Target: a band gap of 1.025 eV for K2Cd2O3 (P2_1/c), within 0.040 eV. Variable: share of Cd replaced by Zn. Method: PBE+D3(BJ) in CP2K 2026.2. Runs are available only at 0, 25, 50, 75 and 100 %.

The first run, at 0 %, gives 0.670 eV.

The first run used the setting at one end of the range, and its value came out too low. That leaves only the settings on one side, so 25 % is tried next. It gives 0.813 eV.

Right direction, too short a step. The next run, at 50 %, gives 1.024 eV.

This is within tolerance. The search ends.